# Finding the biaxial strain in the (001) plane that gives TiPbO4 (Cmmm) its wanted volume per atom

For TiPbO4 (Cmmm), we search for the biaxial strain in the (001) plane that brings the volume per atom to 11.66 Å³, within 0.03 Å³. Each run uses LDA in Quantum ESPRESSO. The available runs use -1.2, 0, +1.2 and +2.4 %, and nothing lies in between.

The search begins at 0 %, which gives 11.83 Å³.

At this point the value is too high. The next run uses -1.2 %, because stretching a crystal usually gives it more volume, and it gives 11.66 Å³. That is close enough to the target of 11.66 Å³, and the search ends here.